My aim was a crystal with a volume per atom of 18.56 Å³, within 0.50 Å³, chosen from 9 crystals of space group R3m. I calculated each candidate's volume per atom in turn with PBEsol in VASP. Each candidate's mean atomic mass was available before the search:

```json
[
  {"candidate": "HfO2", "mean atomic mass (u)": 70.2},
  {"candidate": "Al3Ga5As8", "mean atomic mass (u)": 64.3},
  {"candidate": "In8Sb3As5", "mean atomic mass (u)": 103.7},
  {"candidate": "WS2", "mean atomic mass (u)": 82.7},
  {"candidate": "Si7Ge", "mean atomic mass (u)": 33.7},
  {"candidate": "Al2O3", "mean atomic mass (u)": 20.4},
  {"candidate": "BiO", "mean atomic mass (u)": 112.5},
  {"candidate": "CuCl", "mean atomic mass (u)": 49.5},
  {"candidate": "GaInAs2", "mean atomic mass (u)": 83.6}
]
```

Earlier results for crystals of space group R3m show that those with a higher mean atomic mass mostly have a larger volume per atom, and I used this to guide my choice.

The first candidate is BiO, and its volume per atom comes out as 20.88 Å³. That is too high, so next comes a crystal with a lower mean atomic mass: In8Sb3As5, with 103.7 u. It gives 30.61 Å³. The rule of thumb failed for In8Sb3As5, whose result moved away from the target. So the mean atomic mass is only part of the picture, and I continued. Since the value is too high, I chose CuCl, with a mean atomic mass of 49.5 u, which is lower. The result is 18.60 Å³. This crystal fits the target of 18.56 Å³, and I stopped there after three runs.